Calculations with HSE06@PBE in GPAW were used to find the thickness of a film with (100) faces giving SiO2 (rutile) an ionisation energy of 9.99 eV, within 0.01 eV. Relaxation of the structures had been done with PBE, ahead of the calculations listed here. Only the settings 6.4, 8.5, 10.6 and 12.7 Å were available for the runs.

At 6.4 Å, the first run gave 10.09 eV.

After the first run at an extreme setting gave a value that was too high, the search was limited to settings on one side. The result for 10.6 Å was 9.98 eV. With this the target was reached within the tolerance. The search took two runs in total.